Which of these 11 films that contain aluminium has an electron affinity of 4.516 eV, within 0.050 eV? The electron affinity is calculated with HSE06@PBE in GPAW, one candidate at a time. Before these calculations, all structures had been relaxed with PBEsol.

Here is the band gap for each candidate, taken from earlier calculations.

| candidate | crystal structure | film | band gap (eV) |
|---|---|---|---|
| Al3SbAs2(11-20) | P3m1 | 8.3 Å | 1.5 |
| AlGa2InS6(010) | Cm | 7.4 Å | 1.7 |
| TaAlO4(010) | Pbcn | 16.9 Å | 5.2 |
| Y3Al3Se2O7(11-20) | – | 8 Å, Se at the surface | 3.8 |
| GaAlSb2(100) | P-4m2 | 19.6 Å | 1.1 |
| AlInO3(10-10) | P6_3/mmc | 11.3 Å | 2.9 |
| LaAlH6(11-20) | R-3m | 12.9 Å | 3.3 |
| Al5As4P(100) | I-4 | 8.9 Å | 0.4 |
| AlGa2As2P(11-20) | P3m1 | 4.0 Å | 2.5 |
| AlGa3In2N6(10-10) | P31m | 9.9 Å | 2.4 |
| Al2GaInO6(10-10) | P-3m1 | 8.2 Å | 3.3 |

For films that contain aluminium, earlier results point to a rule: a larger band gap usually means a smaller electron affinity. That guides the choice of candidates.

The search begins with GaAlSb2(100), at 3.790 eV.

Since that is too low, we pick Al5As4P(100), whose band gap is smaller at 0.4 eV. Its result is 4.487 eV.

This crystal is the one we were after, and the search ends.